Reaching a chosen density of states near the Fermi level in ZrMoN2 (P-6m2) by adjusting the biaxial strain in the (10-10) plane

We determine the biaxial strain in the (10-10) plane at which the density of states near the Fermi level of ZrMoN2 (P-6m2) reaches 0.489 states/eV per atom within 0.008 states/eV per atom, using PBE calculations in SIESTA. The structures used here come from relaxations with r2SCAN. Within this study, simulations are restricted to -2, -1, 0, +1 and +2 %.

We start at 0 % and obtain 0.423 states/eV per atom. This is too low, and one run does not indicate the direction, so a second run at +2 % follows. It gives 0.349 states/eV per atom. Following a straight line through the latest pair of runs points to roughly -1.8 %. The calculation at -2 % returns 0.506 states/eV per atom. The target lies between the results at -2 % and 0 %, so -1 % is tried next. It gives 0.466 states/eV per atom. Between the adjacent settings -2 % and -1 %, the results enclose the target of 0.489 states/eV per atom. Neither lies within the tolerance, however. The best available setting is -2 %, giving 0.506 states/eV per atom. A linear estimate puts the target at roughly -1.6 %.